Which of 11 crystals of two elements has a volume per atom of 18.5 Å³, within 0.5 Å³? We calculate the volume per atom one candidate at a time with PBE in VASP 6.6.1.

The table lists each candidate with its known mean atomic mass.

```
candidate	structure	mean atomic mass (u)
RuS2	I4/mmm	55.06
Sb2O	I4/mcm	86.51
Al7Ir	Fm-3m	47.64
BSe2	cubic Laves	56.25
Cu2H3	P4/mmm	26.02
BO	P2_13	13.40
BAs2	P6/mmm	53.55
BiAs	P3m1	141.95
TiTe	rock salt	87.73
Li2As	antifluorite	29.60
Mg8O7	P1	20.43
```

Earlier results for crystals of two elements show that a higher mean atomic mass mostly goes with a larger volume per atom, which guides the choice of candidates. We start with BSe2, which gives 21.5 Å³. The result exceeds the target. We turn to Al7Ir, whose mean atomic mass is lower at 47.64 u, and obtain 15.3 Å³. Linear estimation gives a mean atomic mass of about 52.08 u for the target. Among the candidates left, BAs2 lies nearest at 53.55 u, and its result is 16.6 Å³. To raise the result, the search moves to a higher mean atomic mass with RuS2 (55.06 u), which gives 18.6 Å³. No further candidates need to be examined, since this crystal meets the tolerance.